At which shear strain between [11-20] and [1-100] does the mean nearest-neighbour distance of KNbO3 (R3m) come to 2.038 Å, within a tolerance of 0.001 Å? To answer this, a series of HSE06 calculations was run in VASP. Calculations are available only at 0, +1.5, +3 and +4.5 %, so the answer can be given only in terms of these settings.

Starting at 0 %, the first run returns 2.051 Å.
With the first run at one end of the range producing a value that was too high, only settings lying on one side were left to examine. Of these, +1.5 % came next, and the result was 2.046 Å.
A linear estimate from the two latest runs gives about +3.9 % for the target, and the nearest available setting, +4.5 %, produces 2.038 Å.
Since this agrees with the target of 2.038 Å within the tolerance, no further runs are needed.